G0W0@PBE calculations in VASP are used to find, among 11 crystals of three elements, one with a minimum direct gap of 3.463 eV. A result within 0.100 eV counts as a match. Candidates are calculated one by one. The geometries used here come from an earlier relaxation with r2SCAN. The table below gives the known mean atomic mass of every candidate.

| candidate | structure | mean atomic mass (u) |
|---|---|---|
| RbLiSe | half-Heusler | 57.13 |
| ScSbO3 | R-3 | 42.94 |
| AlBN2 | P3m1 | 16.45 |
| K2PdCl4 | P4/mmm | 46.63 |
| GaHO2 | Pmn2_1 | 25.68 |
| HfSnO4 | Cmmm | 60.20 |
| VIrSi | half-Heusler | 90.42 |
| ZrSiO4 | P4/nbm | 30.55 |
| ZrSeO | half-Heusler | 62.06 |
| V2Cd2O7 | C2/m | 39.88 |
| SnPbO3 | P4mm | 74.78 |

Earlier data on crystals of three elements link the mean atomic mass to the minimum direct gap. A higher mean atomic mass there mostly means a smaller minimum direct gap. This directs the search. The first candidate is AlBN2. Its minimum direct gap comes out at 6.732 eV. This is too high. A crystal with a higher mean atomic mass is next: ZrSeO, with 62.06 u. It gives 1.635 eV. A straight line through the last two results puts the target at a mean atomic mass of about 45.70 u. Of the candidates left, K2PdCl4 comes nearest, with 46.63 u. It gives 4.018 eV. A linear estimate from the last two results gives a mean atomic mass of about 50.22 u. The closest remaining candidate is RbLiSe, at 57.13 u. The result is 3.547 eV. The search ends with this crystal, after four runs. Its result is within the tolerance.